At which biaxial strain in the plane normal to [001] does KF (rock salt) reach a pressure of -0.44 GPa, within 0.08 GPa? This is answered with PBE calculations in the unnamed code. Only the settings -3, -2.5, -2, -1.5, -1, -0.5, +0.5, +1, +1.5, +2, +2.5 and +3 % are available for calculation.

A first calculation at -0.5 % gives 0.23 GPa.

The search has so far given a value that is too high. We used the fact that stretching a crystal lowers the pressure in it to choose the next setting. That setting is +2.5 %. The result is -0.91 GPa.

The target is bracketed by the runs at -0.5 % and +2.5 %. The run at +1.5 % yields -0.59 GPa.

The last two runs, joined by a straight line, point to about +1.03 %. The closest available setting, +1 %, gives -0.40 GPa.

This result matches the target of -0.44 GPa within the tolerance. The search ends here, after four runs.